Search over biaxial strain in the (0001) plane for a prescribed band gap in Ba3SrNb2O9 (P6_3/mmc)

Target: a band gap of 3.81 eV (tolerance 0.01 eV) for Ba3SrNb2O9 (P6_3/mmc), adjusted through the biaxial strain in the (0001) plane. Method: r2SCAN, GPAW 26.7.0. Within this data set, the setting takes the values 0, +1, +2 and +3 % only.

The initial calculation at 0 % yields 3.93 eV.

A value that is too high at the very end of the range leaves only the settings on one side to be tried, and the search accordingly moved to +1 %, where the result was 3.88 eV.

A straight line through the last two runs reaches the target at about +2.4 %. The nearest available setting is +2 %, which gives 3.81 eV.

This value lies within the tolerance of the target, and the search stops here.